## Tuning the minimum direct gap of CdTe (zinc blende) through the thickness of a film with (110) faces

This search seeks the thickness of a film with (110) faces for which the minimum direct gap of CdTe (zinc blende) equals 2.82 eV within 0.03 eV. All runs are HSE06 calculations in VASP. The structures were not relaxed with the method used here but with LDA. Only the settings 4.5, 6.8, 9.1 and 11.4 Å are available for calculation.

The first run, at 9.1 Å, gives 2.31 eV.

This is below the target. Since one run gives no direction, a second is made at 11.4 Å. The result is 2.19 eV.

The last step went the wrong way. The next run is at 6.8 Å, on the other side, and gives 2.36 eV.

The last step went the right way but not far enough. The next run, further on at 4.5 Å, gives 2.80 eV.

This result matches the target of 2.82 eV within the tolerance. The search ends here, after four runs.